The density of Mg3Cu5 (C222) is to be brought to 7.3 g/cm³, within 0.1 g/cm³, by adjusting the share of Cu replaced by Ag. All runs use PBEsol in VASP 6.6.1. Results can be obtained at 0, 40, 60, 80 and 100 %. Intermediate or additional settings are not available.

At 40 %, the initial calculation yields 6.5 g/cm³. Since the value is too low and the direction is not yet known, 0 % is tried next. The result is 5.8 g/cm³. From the last two runs, a linear estimate puts the target at approximately 86 %. The nearest setting that can be used is 80 %, which gives 7.1 g/cm³. On a linear estimate from the last two runs, about 92 % is required. The run at 100 %, closest to this, gives 7.3 g/cm³. With this result inside the tolerance, the search stops.